This search looked among 8 crystals with the rock-salt structure that contain carbon for one with a lattice parameter a of 4.5096 Å, within 0.0200 Å, calculating one candidate after another with r2SCAN+rVV10 in VASP. The candidates, with their mean atomic mass as already known:

| candidate | mean atomic mass (u) |
|---|---|
| GeC | 42 |
| NbC | 52 |
| ZrC | 52 |
| HfC | 95 |
| VC | 31 |
| TaC | 96 |
| TiC | 30 |
| CO | 14 |

Earlier results for crystals with the rock-salt structure that contain carbon showed that those with a higher mean atomic mass mostly had a larger lattice parameter a. This guided the choice of candidates. The search began with GeC, which gave 4.3351 Å. Too low, so the search moved to a higher mean atomic mass, choosing NbC at 52 u. It gave 4.5018 Å. This crystal met the target within the tolerance, so the search ended here.